We want to find the biaxial strain in the (001) plane at which Na12CuAgAu2O8 (Amm2) has a band gap of 1.75 eV, with a tolerance of 0.01 eV. To do this, we run r2SCAN+rVV10 calculations in the unnamed plane-wave code at several settings. Before these calculations, the structures had been relaxed with another method, PBE. The calculations can only be run at the following settings: -3, -2, -1 and 0 %.

To start, we try -2 %, which gives 1.78 eV.
The result lies above the target, but from a single run the right direction is unknown. A run at -1 % gives 1.75 eV.
That is close enough to the target of 1.75 eV, and no further runs were needed. In total the search took two runs.